Search over pressure for a target mean nearest-neighbour distance of SnSiO4 (R-3m)

For SnSiO4 (R-3m), the pressure is varied until the mean nearest-neighbour distance comes to 1.677 Å, within 0.002 Å. The calculations use PBEsol in VASP. No settings other than 0, 2, 4 and 8 GPa can be run.

The search begins at 8 GPa, which gives 1.654 Å. Because pressure usually brings the atoms closer together, a value that is too low calls for a move toward 4 GPa. That run gives 1.669 Å. From the last two runs, a linear estimate gives roughly 1.9 GPa. The closest setting that can be used is 2 GPa. It yields 1.678 Å. With 1.678 Å at 2 GPa, the target is met after three runs.